**Finding the right biaxial strain in the (001) plane for a target minimum direct gap in KNbSO2 (P4mm)**

Using PBE in ABINIT, I looked for the biaxial strain in the (001) plane at which the minimum direct gap of KNbSO2 (P4mm) equals 1.88 eV to within 0.01 eV. Only the following settings could be computed: 0, +1.5, +3 and +4.5 %.

I started at 0 % and got 1.71 eV.

Because I had started at an extreme setting and fallen short, there was only one direction left to go. I moved to +3 % and obtained 1.88 eV.

That result lies within the tolerance, so two runs were all it took.